**Finding the pressure that gives Si3Ge (P3m1) a chosen lattice parameter c**

At what pressure does the lattice parameter c of Si3Ge (P3m1) come to 6.42 Å, give or take 0.01 Å? This search answers the question with revPBE calculations run in VASP. Runs are available at 0, 0.5, 1 and 2 GPa and at no other settings.

We begin at 0 GPa and obtain 6.47 Å. The value obtained so far is too high. Since pressure usually shortens the lattice parameters, the next run uses 1 GPa, which gives 6.44 Å. At 2 GPa, the available setting closest to the linear estimate of 1.67 GPa from the last two runs, the result is 6.42 Å. That is within the tolerance, and the search stops here, after three runs in total.

The following table gathers the runs described above, kept in the order in which they were done.

| pressure (GPa) | c (Å) |
|---|---|
| 0 | 6.47 |
| 1 | 6.44 |
| 2 | 6.42 |